Using r2SCAN in VASP, we look for the biaxial strain in its plane that brings the band gap of TiF3 (single layer) to 0.55 eV, with a tolerance of 0.01 eV. The available settings are limited to -2, -1, 0, +1 and +2 %.

Starting at 0 %, the result is 0.52 eV.

That is too low, and a single run doesn't tell us which way to go, so a second run is made at -1 %. It gives 0.55 eV.

That is within the tolerance, so the search ends here.